For ZrHf2S6 (single layer), the question is which biaxial strain in its plane gives a minimum direct gap of 1.148 eV, to within 0.020 eV. It is answered with PBE calculations in FLEUR MaX-R8.1. All structures were relaxed with PBEsol before these calculations. Only the following settings can be calculated: -2, -1, 0, +1 and +2 %.

A first run at 0 % yields 1.212 eV. This is too high, and one run does not show which way to move, so a second run is made at +1 %. It gives 1.312 eV.

A straight line through the last two runs reaches the target at about -0.6 %. The nearest available setting is -1 %, which gives 1.103 eV. No available setting gives 1.148 eV within the tolerance. The neighbouring settings -1 % and 0 % bracket it, and -1 % is the closer, with 1.103 eV. On a straight line between them, the target is reached at about -0.6 %.